The question is which of 14 crystals of space group I4/mmm has a longitudinal speed of sound of 7.33 km/s, within 0.20 km/s. We calculate the longitudinal speed of sound for one candidate at a time, with SevenNet-l3i5 in SevenNet.

Earlier calculations already give the mean nearest-neighbour distance for every candidate. These values are collected in the following table.

| candidate | mean nearest-neighbour distance (Å) |
|---|---|
| Sc2GaN3 | 2.146 |
| HfCr2CN2 | 2.078 |
| TiTa2Mo2C5 | 2.163 |
| YSc2AlN4 | 2.150 |
| ZrH2 | 2.092 |
| Al2Co2Pt | 2.468 |
| TaNb2C3 | 2.241 |
| Sc2InN3 | 2.238 |
| Cs2CdF4 | 2.478 |
| YSc2GaN4 | 2.184 |
| K2Na2I2O | 2.616 |
| Sc2AlN3 | 2.093 |
| Al2Co2Cu | 2.477 |
| Sr3Ca5 | 4.046 |

The choice is guided by earlier results for crystals of space group I4/mmm. In those, crystals with a larger mean nearest-neighbour distance mostly show a lower longitudinal speed of sound.

For K2Na2I2O, the first candidate, the longitudinal speed of sound is 3.02 km/s. The value falls short of the target. A candidate with a smaller mean nearest-neighbour distance is HfCr2CN2 (2.078 Å), and its result is 7.22 km/s. This value matches the target of 7.33 km/s, so the crystal is the one sought, and we stop here.